**Finding the share of Pt replaced by Pd that gives PtGe (Pnma) a target density**

We determine the share of Pt replaced by Pd at which PtGe (Pnma) has a density of 11.7 g/cm³. The tolerance is 0.2 g/cm³. Calculations use SevenNet-l3i5 as implemented in SevenNet. Calculations are available only at 0, 25, 50, 75 and 100 %.

We start at 75 %. This gives 10.0 g/cm³.

The first value is too low. To learn which way to move, we run at 25 %. This gives 12.1 g/cm³.

The values at 25 % and 75 % lie on either side of the target. A run at 50 % in between yields 11.0 g/cm³.

Settings 25 % and 50 % are adjacent, and their results enclose the target of 11.7 g/cm³. Neither is within the tolerance. The search therefore ends without a match. The nearest result is 12.1 g/cm³, obtained with 25 %. Interpolation suggests about 34 %.